Among 10 crystals of space group C2/m, we seek one with a band gap of 1.38 eV to within 0.05 eV, calculating the band gap with r2SCAN in the unnamed plane-wave code for one candidate at a time. The mean nearest-neighbour distance of each candidate, known from earlier calculations, is listed below.

```
candidate   mean nearest-neighbour distance (Å)
Zr2V2WMo                                   2.77
Hf6C5N                                     2.31
Y6ScAlN8                                   2.35
Al2NiRh                                    2.51
Ni5Si3Ge2                                  2.34
Y2Sc3GaN6                                  2.23
ThBaTe4                                    3.19
Y2Sc2InN5                                  2.28
Al2GaCu3S6                                 2.20
SrCaCd4As4                                 2.79
```

The choice of candidates is guided by the observation, from earlier results for crystals of space group C2/m, that a larger mean nearest-neighbour distance tends to coincide with a smaller band gap.

The initial calculation, for Hf6C5N, returns a band gap of 0.00 eV.

With the value too low, a smaller mean nearest-neighbour distance is sought, and Al2GaCu3S6 (2.20 Å) is selected. It returns 1.35 eV.

This crystal thus satisfies the target, and the search ends after two runs in total.